### Finding the share of Pt replaced by Ni that gives TiPtGe (half-Heusler) a chosen density

For TiPtGe (half-Heusler) we are looking for the share of Pt replaced by Ni that gives a density of 7.254 g/cm³, with a tolerance of 0.200 g/cm³. The calculations use r2SCAN in the unnamed plane-wave code. The list of possible settings is short: 0, 25, 50, 75 and 100 %. Nothing outside that list can be run.

Starting at 0 %, we get 9.965 g/cm³. Starting at the edge of the available settings gave a value above what we want. Nothing lies past that edge, so the search can only continue inward, with 25 %. That run gives 9.236 g/cm³. Putting a straight line through the last two results puts the target at roughly 93 %. The closest setting is 100 %, and there we get 6.710 g/cm³. A straight line through the two most recent points crosses the target at about 84 %. Running at the nearest setting, 75 %, gives 7.611 g/cm³. The settings 75 % and 100 % are next to each other, and the target of 7.254 g/cm³ falls between their results. Neither is close enough. The better of the two is 75 %, giving 7.611 g/cm³. If we join the two results with a straight line, it reaches the target at about 85 %.

Laid out in order, the runs look like this.

| share replaced (%) | density (g/cm³) |
|---|---|
| 0 | 9.965 |
| 25 | 9.236 |
| 100 | 6.710 |
| 75 | 7.611 |